Here the question is which of 9 crystals with the rock-salt structure reaches a Debye temperature of 284.94 K, within 20.00 K. The candidates are calculated with SevenNet-0 in SevenNet, one at a time. Earlier calculations already give the volume per atom of each candidate, as listed in the table below.

| candidate | volume per atom (Å³) |
|---|---|
| NbC | 11.4 |
| NiS | 13.3 |
| AlN | 8.4 |
| ScN | 11.5 |
| GeTe | 27.1 |
| TiN | 9.6 |
| ScSb | 25.8 |
| BaS | 33.7 |
| BaSe | 36.8 |

Since earlier results for crystals with the rock-salt structure show that a larger volume per atom mostly goes with a lower Debye temperature, we can use the volume per atom to guide the choice. The search starts with ScN, which gives 711.46 K. Too high. GeTe, with a larger volume per atom of 27.1 Å³, comes next. It yields 266.42 K. With this result the search ends: this crystal is the one that was looked for.